**Picking from crystals of space group R3 by band gap**

I look for a band gap of 1.135 eV, within 0.100 eV, among 12 crystals of space group R3. The calculations are done with WC in Quantum ESPRESSO 7.5, one crystal at a time. The crystal structures had been relaxed beforehand with a different method, PBEsol. The following table gives the mean atomic mass of the candidates, which is known beforehand.

| candidate | mean atomic mass (u) |
|---|---|
| Al3InO6 | 29.18 |
| ScAl2InS6 | 40.61 |
| NaLiNb2O6 | 31.17 |
| Ni3IrSi4 | 60.08 |
| ScFeBi2O6 | 61.48 |
| Ti2CdNiO6 | 36.28 |
| LuAlGa2O6 | 43.74 |
| Ti2MnSnO6 | 36.54 |
| Na5Li3HfO6 | 27.35 |
| TiFe2BiO6 | 46.45 |
| NaAgBi2O6 | 64.48 |
| ScAl2InO6 | 30.97 |

Earlier results for crystals of space group R3 show that those with a higher mean atomic mass mostly have a smaller band gap. I use this to guide my choice.

I start with NaAgBi2O6, whose band gap comes out at 0.000 eV.

Too low, then. I move to ScFeBi2O6, whose mean atomic mass is lower at 61.48 u, and get 0.988 eV.

A linear estimate from the last two runs gives a mean atomic mass of about 61.03 u. The closest candidate still available is Ni3IrSi4, at 60.08 u, and it comes out at 0.000 eV.

This goes against the rule of thumb: Ni3IrSi4 takes me further from the target. So the mean atomic mass is not the whole story, and I keep going. Since the value lies below the target, I choose a crystal with a lower mean atomic mass. This is TiFe2BiO6 (46.45 u), which gives 0.000 eV.

The value falls short, so I look for a lower mean atomic mass and pick Ti2CdNiO6, at 36.28 u. Its result is 1.105 eV.

This is close enough to the target of 1.135 eV, so I stop here with this crystal after five runs.